Worked example: which of the crystals that contain germanium has the wanted effective hole mass

We are given 9 crystals that contain germanium. We look for one whose effective hole mass equals 1.3 mₑ to within 0.1 mₑ. Each candidate is calculated separately with LDA in GPAW. Before these calculations, all structures had been relaxed with PBEsol.

Earlier calculations give the band gap of each candidate. The table below lists these values.

| candidate | band gap (eV) |
|---|---|
| SiGeS4 (I-4) | 2.2 |
| YTaGe2O8 (I-4m2) | 3.6 |
| SiGeSn2O8 (P3) | 2.7 |
| Ca2TiGeN4 (I-4) | 2.7 |
| GeTeO4 (Cmmm) | 0.5 |
| Si2GeSnO8 (C2/m) | 2.5 |
| ZnGeN2 (R-3m) | 0.7 |
| Si5Ge (P2/m) | 0.4 |
| HfSiGeSnO8 (Imm2) | 2.2 |

For crystals that contain germanium, earlier results link the band gap to the effective hole mass. A larger band gap mostly comes with a larger effective hole mass. The search follows this trend. Step 1: calculate YTaGe2O8. The result is 2.5 mₑ. This is too high. So we choose a crystal with a smaller band gap: SiGeS4, with 2.2 eV. It gives 1.1 mₑ. A linear estimate from the last two results suggests a band gap of about 2.4 eV. Among those left, Si2GeSnO8 is nearest, at 2.5 eV. Its result is 1.3 mₑ. This is within the tolerance. So this crystal is the one we were looking for.